This section records a search among 9 crystals of space group I-4m2 for one with a Fermi velocity of 6.5 ×10⁵ m/s, within 0.2 ×10⁵ m/s. Each candidate was calculated in turn with PBE in CP2K.

For each candidate, the volume per atom is already known from earlier calculations. I collect these values in the following table.

| candidate | volume per atom (Å³) |
|---|---|
| InSi | 21.75 |
| TaAl2Ru | 15.37 |
| NiPtSi | 14.26 |
| NiPtGe | 15.63 |
| PdPtSi | 15.76 |
| SiPb | 24.73 |
| NbAl2Ir | 15.50 |
| PdPtGe | 17.14 |
| AlCuPt2 | 14.43 |

Among crystals of space group I-4m2, earlier results show that those with a larger volume per atom mostly have a higher Fermi velocity. I used this to guide the choice. A first run for NiPtGe gives 8.1 ×10⁵ m/s. Too high, so I looked for a smaller volume per atom and took NiPtSi (14.26 Å³). The result is 5.4 ×10⁵ m/s. The linear estimate from the last two results is a volume per atom of about 14.82 Å³. Among the remaining crystals, AlCuPt2 with 14.43 Å³ is nearest, and its result is 6.3 ×10⁵ m/s. So this is the crystal that the search was meant to find, reached after three runs.